# Finding the share of S replaced by Se that gives ZrS2 (P2_1/c) a chosen maximum zone-centre vibration frequency

The task is to find the share of S replaced by Se at which the maximum zone-centre vibration frequency of ZrS2 (P2_1/c) reaches 273.3 cm⁻¹, within 7.0 cm⁻¹. We answer this with PET-MAD-S 1.6 calculations in UPET. Calculations are available only at the following settings: 0, 37.5, 62.5, 75 and 100 %.

Our first setting is 0 %. The result is 398.2 cm⁻¹. With the first result too high and the first setting already at the edge of the range, there is only one direction left to search. Running 37.5 % next gives 378.3 cm⁻¹.

We moved in the right direction but are not there yet. Going further, to 62.5 %, gives 336.7 cm⁻¹. That step helped but did not reach the target. A run further on, at 75 %, gives 276.7 cm⁻¹. Since this is close enough to 273.3 cm⁻¹, within the tolerance, no further runs are needed. The search took four runs in total.